# Volume per atom of GaInP2 (Pmn2_1) as a function of biaxial strain in the (001) plane

At which biaxial strain in the (001) plane does the volume per atom of GaInP2 (Pmn2_1) reach 23.34 Å³, within 0.03 Å³? Calculations with MACE-MPA-0 in MACE 0.3.16 are used to find out. For this, the options are -2.25, -1.5, -0.75 and 0 %, with nothing outside that list.

At 0 %, the first result is 23.74 Å³. The value so far is too high. Since stretching a crystal usually gives it more volume, the next run uses -1.5 %, which gives 23.41 Å³. The result moved toward the target without reaching it, so -2.25 % comes next. It gives 23.25 Å³. Between -2.25 % and -1.5 %, two adjacent settings, the result passes 23.34 Å³, yet neither one lands within tolerance. The nearest is -1.5 %, giving 23.41 Å³. A linear estimate places the crossing near -1.83 %.